The density of Ta2PdSe4S2 (C2/m) as a function of biaxial strain in the (010) plane, with a search for a target value

For Ta2PdSe4S2 (C2/m), I want the biaxial strain in the (010) plane that puts the density at 7.360 g/cm³, within 0.020 g/cm³. The runs use PBE+D3(BJ) in GPAW 26.7.0. Only the settings -1, 0, +1 and +2 % can be calculated here.

The run at 0 % comes first and gives 7.621 g/cm³. The value so far is too high. Since stretching a crystal usually lowers its density, I moved to +1 %, which gave 7.489 g/cm³. The last two runs, joined by a straight line, point to about +2.0 %. I take +2 % as the nearest setting and obtain 7.361 g/cm³. That is close enough to the target of 7.360 g/cm³, and the search ends here.